For Ti4Co7Si3Ge3 (R3m), we look for the biaxial strain in the (0001) plane giving a density of 7.29 g/cm³, accepting results within 0.02 g/cm³. The calculations use PBEsol in VASP 6.6.1. Runs are possible at -3, -2, -1 and 0 % and at no other setting.

At -2 %, the initial run yields 7.38 g/cm³. At this point the result is too high. It is known that stretching a crystal usually lowers its density, so the search moves to -1 %, obtaining 7.28 g/cm³. That is within the tolerance of the target value, and no further runs are needed.